The aim was to find which of 10 crystals that contain zinc has an elastic constant C33 of 156 GPa to within 7 GPa. Candidates were calculated one after another with CP2K at the LDA level. For each candidate, the formation energy obtained in earlier calculations is summarized in the table below.

```
candidate   structure  formation energy (eV/atom)
ZnSnTeSe       P4/mmm                     -0.2381
Zn2GaPN4          I-4                     -0.7815
ScZnInO4          R3m                     -2.4531
ZnPbSe2          R-3m                     -0.4330
ZnGeSe2          R-3m                     -0.3106
ZnCdSe2          P3m1                     -0.5793
Zn5HgS6          P3m1                     -0.8103
Zn2HgBiP         P4mm                      0.1356
Zn2CdHgTe4       P3m1                     -0.3144
ZnPbSe2          P3m1                     -0.4152
```

Candidates were selected with the help of earlier results for crystals that contain zinc, which show that a higher formation energy mostly coincides with a lower elastic constant C33. The search was started with ZnCdSe2, giving 115 GPa. Since the value fell short of the target, Zn5HgS6, with a lower formation energy of -0.8103 eV/atom, was calculated next, yielding 159 GPa. Since this result lies within the tolerance, the search was concluded with this crystal.